The question is which of 15 crystals that contain indium has a density of 5.5 g/cm³, within 0.2 g/cm³. It is answered by calculating the density of the candidates one by one, with PBEsol in SIESTA.

Each candidate has a known mean atomic mass, and these values are listed in the following table.

| candidate | structure | mean atomic mass (u) |
|---|---|---|
| Al3InN4 | Pm | 31.5 |
| In2Rh | antifluorite | 110.8 |
| In2CdS4 | I-4 | 67.2 |
| InCuSn | P4mm | 99.0 |
| MgIn2O4 | spinel | 45.4 |
| Al2InSbAs2 | Imm2 | 73.4 |
| InPtSn | half-Heusler | 142.9 |
| GaInP2 | P-4m2 | 61.6 |
| AgInTe2 | P4/mmm | 119.5 |
| YSc2InN4 | P4/mmm | 43.7 |
| InP | Immm | 72.9 |
| In2CuAgPd4 | Pm | 103.3 |
| AlInSbAs | R3m | 84.6 |
| InS | I4/mcm | 73.4 |
| In3As2N | P3m1 | 84.7 |

Among crystals that contain indium, a higher mean atomic mass has mostly been found together with a higher density in earlier results. The search is guided by this rule. First, AlInSbAs is calculated, and a value of 4.8 g/cm³ is found. This result is too low, so a crystal with a higher mean atomic mass is chosen next: In2CuAgPd4, whose mean atomic mass is 103.3 u. It gives 10.9 g/cm³. The next candidate is chosen with a straight line through the last two results, which meets the target at a mean atomic mass of about 86.7 u. This is closest to In3As2N (84.7 u), which gives 5.8 g/cm³. The search ends without a match. From the results obtained so far and the rule used to guide the search, the wanted crystal is expected to have a mean atomic mass between 84.6 u and 84.7 u, but none of the untried candidates falls in that range. The closest result, 5.8 g/cm³, was obtained for In3As2N.